## Ba2MgWO6 (Fm-3m): volume per atom against biaxial strain in the (001) plane

Question: at which biaxial strain in the (001) plane does the volume per atom of Ba2MgWO6 (Fm-3m) reach 13.349 Å³, within 0.020 Å³? Calculations with PBEsol in GPAW answer it. Runs are possible only at -1.6, -0.8, 0, +0.8 and +1.6 %.

The search starts at +1.6 %, which gives 13.488 Å³. The current result is too high. This points to 0 %, because stretching a crystal usually gives it more volume, and the run at 0 % gives 13.229 Å³. From the last two runs, a straight line points to about +0.74 %. Running at the nearest setting, +0.8 %, gives 13.356 Å³. This meets the target of 13.349 Å³ within tolerance, and no further runs are needed.

In order of execution, the runs described above were:

```
strain (%),volume per atom (Å³)
1.6,13.488
0,13.229
0.8,13.356
```